Matching a wanted maximum zone-centre phonon frequency without LO shift within a set of crystals of the CsCl type that contain indium

The aim is to find, among 14 crystals of the CsCl type that contain indium, a crystal whose maximum zone-centre phonon frequency without LO shift is 114.4 cm⁻¹ to within 4.0 cm⁻¹. Candidates are calculated one after another using PBEsol in VASP. For each candidate, the volume per atom has already been calculated. These values are as follows.

<table>
<tr><th>candidate</th><th>volume per atom (Å³)</th></tr>
<tr><td>AlIn</td><td>21.449</td></tr>
<tr><td>InGe</td><td>21.814</td></tr>
<tr><td>ZrIn</td><td>21.525</td></tr>
<tr><td>InRu</td><td>16.206</td></tr>
<tr><td>InPd</td><td>17.143</td></tr>
<tr><td>TiIn</td><td>18.571</td></tr>
<tr><td>SrIn</td><td>32.147</td></tr>
<tr><td>InIr</td><td>16.587</td></tr>
<tr><td>BaIn</td><td>36.904</td></tr>
<tr><td>InRh</td><td>16.236</td></tr>
<tr><td>InPt</td><td>17.445</td></tr>
<tr><td>InCu</td><td>16.805</td></tr>
<tr><td>InSn</td><td>26.120</td></tr>
<tr><td>YIn</td><td>25.412</td></tr>
</table>

Previous calculations on crystals of the CsCl type that contain indium show that a lower maximum zone-centre phonon frequency without LO shift is mostly found together with a larger volume per atom. The next candidate is chosen with this in mind.

For the first candidate, InIr, the maximum zone-centre phonon frequency without LO shift comes out as 163.2 cm⁻¹. The last value being too high, YIn follows, with a larger volume per atom of 25.412 Å³. It returns 133.6 cm⁻¹. The straight line through the two most recent results reaches the target near a volume per atom of 31.136 Å³. SrIn, with 32.147 Å³, is the closest candidate left. Its result is 112.7 cm⁻¹. This candidate satisfies the target within the tolerance, which completes the search after three runs.